### Finding the share of Mg replaced by Zn that gives MgCN2 (R-3m) a chosen density

To find where the density of MgCN2 (R-3m) equals 4.06 g/cm³ within 0.08 g/cm³, we vary the share of Mg replaced by Zn and calculate each setting with HSE06 in the unnamed code. We compute this quantity only at 0, 25, 50, 75 and 100 %.

A first calculation at 50 % gives 3.25 g/cm³.

This is too low, and a single run does not show which way to go, so we add a second run at 100 %, which gives 4.06 g/cm³.

This run satisfies the tolerance and completes the search.